### Identifying one of the crystals of space group R-3 with a specified band gap

Among 9 crystals of space group R-3, a crystal with a band gap of 1.19 eV is sought, within a tolerance of 0.20 eV. Each candidate is calculated in turn, with r2SCAN in Quantum ESPRESSO. Prior to these calculations, all structures had been relaxed using PBEsol.

As a guide, the mean atomic mass of each candidate is tabulated below.

| candidate | mean atomic mass (u) |
|---|---|
| TiZnO3 | 32 |
| YAlO3 | 33 |
| Li8HfO6 | 22 |
| MgTiO3 | 24 |
| TiMnO3 | 30 |
| LiTaO3 | 47 |
| MgSiO3 | 20 |
| Ba2LaRuO6 | 61 |
| FeCo3S8 | 41 |

For crystals of space group R-3, previous results indicate that the band gap is mostly smaller when the mean atomic mass is higher. This is used to order the candidates.

The search began with TiMnO3. Its band gap came out as 1.94 eV. The result exceeds the target. The next candidate is therefore YAlO3, whose mean atomic mass is higher at 33 u. Its result was 5.41 eV. For YAlO3, the result moved in the wrong direction. This shows that the mean atomic mass is not all that matters. The search continues with the remaining candidates. As the value is too high, the search moved to a higher mean atomic mass, choosing LiTaO3 (47 u). The calculation gave 4.62 eV. As the value is too high, the search moved to a higher mean atomic mass, choosing Ba2LaRuO6 (61 u). The calculation gave 1.28 eV. This identifies the crystal in question, and no further candidates were examined.